# Finding the pressure at which AlB2N3 (C2/m) reaches a given density

We wish to determine the pressure for which AlB2N3 (C2/m) has a density of 2.469 g/cm³, allowing a tolerance of 0.005 g/cm³. Each trial is a calculation with r2SCAN+rVV10, carried out in VASP. Runs may be carried out at 0, 0.5, 1 and 1.5 GPa, and at no other settings.

The first run, at 0 GPa, gives 2.438 g/cm³. We know from physics that pressure raises the density. With the present value too low, the appropriate next setting is 0.5 GPa, and the calculation there gives 2.472 g/cm³.

This agrees with the target within the tolerance, and the search concludes. If the value is taken to vary linearly between the runs, the target of 2.469 g/cm³ itself corresponds to about 0.456 GPa.